## Search over share of Ni replaced by Pd for a chosen shear modulus of FeCo2Ni5 (Pm)

Using MACE-MPA-0 in MACE, I searched for the share of Ni replaced by Pd at which FeCo2Ni5 (Pm) has a shear modulus of 76.35 GPa, to within 2.00 GPa. The available runs cover 0, 40, 60, 80 and 100 % and nothing in between.

Starting at 40 %, I obtain 87.74 GPa. The value is too high. With a single run I cannot tell the direction, so I make a second run at 80 %, which gives 71.73 GPa. From a straight line through the last two runs I expect the target near 68 %, so I go to 60 %, the closest available. The result is 77.39 GPa. That is close enough, so no further runs were needed.